A formation energy of -0.932 eV/atom is wanted, within 0.030 eV/atom. The candidates are 10 crystals that contain tantalum. Each is calculated in turn, with PET-OMAD-S in UPET. Values of mean nearest-neighbour distance from earlier calculations are available for all candidates. They are shown here.

```
candidate  structure  mean nearest-neighbour distance (Å)
Ta2CN           Pmma                               2.1625
Ta3Mo          Fm-3m                               2.8020
TaVRe           Imma                               2.6615
Ta2Nb3C5        Amm2                               2.2511
TaWMoP3           Cm                               2.4463
Ta2Nb3WC6       C2/m                               2.1985
TiTa4NbC6         Cm                               2.1870
TaVWP3            Cm                               2.4100
TaGe2Pb        P-4m2                               2.5809
Ta3SiC2        P-3m1                               2.2749
```

The choice is guided by earlier results for crystals that contain tantalum. In these, a larger mean nearest-neighbour distance mostly went with a higher formation energy. For Ta2Nb3C5, taken first, a formation energy of -0.255 eV/atom is found. The value is too high. The next candidate, Ta2CN, has a smaller mean nearest-neighbour distance (2.1625 Å). For it, -0.942 eV/atom is obtained. The crystal sought has therefore been found.